Matching a required volume per atom within a set of crystals of four elements

From 10 crystals of four elements, a crystal is to be identified whose volume per atom is 13.68 Å³, within 0.50 Å³. The volume per atom is obtained one candidate at a time from r2SCAN calculations in the unnamed plane-wave code. For each candidate, the already known mean atomic mass is listed below.

| candidate | structure | mean atomic mass (u) |
|---|---|---|
| PtGeTeSe | P4/mmm | 118.57 |
| ZnCdHgTe3 | Imm2 | 126.86 |
| Na2Cu2TeO6 | C2/m | 36.06 |
| SiGeSn2O8 | P2 | 38.84 |
| ZrNbGe2O6 | Pmm2 | 42.54 |
| ZrTa3Al2C2 | P3m1 | 89.01 |
| HfTiMo2Si8 | Pm | 53.58 |
| La2GaNiSb4 | P-4m2 | 111.66 |
| Ba2NbFeO6 | Fm-3m | 51.94 |
| AlIn3P2N2 | Amm2 | 57.68 |

Among crystals of four elements, a higher mean atomic mass has in earlier results mostly gone with a larger volume per atom, and the search is guided accordingly.

Starting with La2GaNiSb4, the calculated volume per atom is 25.48 Å³.

Since the value is too high, a candidate with a lower mean atomic mass is chosen, namely Ba2NbFeO6 (51.94 u). The calculation gives 13.37 Å³.

This crystal is therefore the one sought, and the search ends.